## Finding the biaxial strain in the (001) plane that gives AlInO3 (Cm) a desired density

Calculations with MACE-MPA-0 in MACE are used to determine the biaxial strain in the (001) plane at which AlInO3 (Cm) reaches a density of 5.450 g/cm³, allowing a deviation of 0.010 g/cm³. Calculations are available only at -3, -2, -1 and 0 %, so the answer can be given only in terms of these settings.

A first calculation at 0 % gives a value of 5.345 g/cm³. The value obtained so far is too low, and since stretching a crystal usually lowers its density, the next run was placed at -2 %, which gave 5.542 g/cm³. A linear estimate based on the last two runs puts the target near -1.1 %. Since the closest setting available is -1 %, the run is made there, with a result of 5.445 g/cm³. With this value inside the tolerance, the search is complete, having taken three runs in total.